We sought, among 14 crystals of space group R-3c, a crystal with a formation energy of −0.44 eV/atom to within 0.10 eV/atom. Candidates were calculated one after another with PBEsol using VASP. The following table gives the volume per atom of the candidates, taken from earlier calculations.

```
candidate,volume per atom (Å³)
Al5Ir,14.928
NaSe3N,25.814
NdGaO3,11.343
ScGaO3,11.525
Al5Co,14.308
LaCrO3,11.366
AlBiSe3,23.096
Al5Rh,14.946
LaGaO3,11.702
LuBSe3,23.668
Ca4PdSe6,23.780
Ga2Se3,21.268
NiBiO3,10.858
CuAg2Sn3,21.127
```

Earlier results establish a tendency within crystals of space group R-3c: those with a larger volume per atom mostly have a higher formation energy. The candidates were chosen with this in mind.

We began with NdGaO3, for which the formation energy is −2.71 eV/atom. As the result falls short of the target, we turned to a crystal with a larger volume per atom, namely AlBiSe3 (23.096 Å³), which yields −0.41 eV/atom. As this value matches the target within the tolerance, the search ends with this crystal, after two runs in total.